Finding the thickness of a film with (100) faces at which LaAgSO (P4/nmm) reaches a given surface energy

For LaAgSO (P4/nmm), the thickness of a film with (100) faces is sought at which the surface energy comes to 0.775 J/m² within 0.002 J/m². The runs use PBE in the unnamed code. Calculations are available only at the following settings: 4.1, 8.2, 12.3 and 16.4 Å.

Starting at 8.2 Å, the value comes out as 0.748 J/m².

The result lies below the target, and one run cannot show which way to move. The run at 16.4 Å gives 0.778 J/m².

The runs at 8.2 Å and 16.4 Å lie on either side of the target. At 12.3 Å, in between, the value is 0.774 J/m².

At 12.3 Å, the result of 0.774 J/m² meets the target. In all, three runs were made.